On the strain along [100] under uniaxial stress required for a prescribed uniaxial stress of SrHfO3 (Imma)

For SrHfO3 (Imma), the strain along [100] under uniaxial stress is sought at which the uniaxial stress comes to 1.248 GPa, with a tolerance of 0.200 GPa. The runs are PBEsol calculations performed in VASP. Calculations can be carried out only at -1, -0.5, +0.5 and +1 %.

The first run, at -0.5 %, gives -1.234 GPa. The current value is too low. It is known that more stretching needs more tensile stress. The search therefore moves to +0.5 %, which yields 1.214 GPa. The result is within the tolerance, so the search is complete after two runs.